We seek the thickness of a film with (001) faces at which AlN (rock salt) has a minimum direct gap of 3.75 eV, to within 0.01 eV, and determine it with LDA calculations in CP2K 2026.2. Only a discrete set of settings can be examined here, namely 6.1, 8.1, 10.1 and 12.2 Å.

A first calculation at 10.1 Å yields 3.79 eV. This is too high, and a single run does not tell us in which direction to move, so a second run is made at 8.1 Å. It gives 3.75 eV. The target of 3.75 eV is thus met within the tolerance, and the search ends.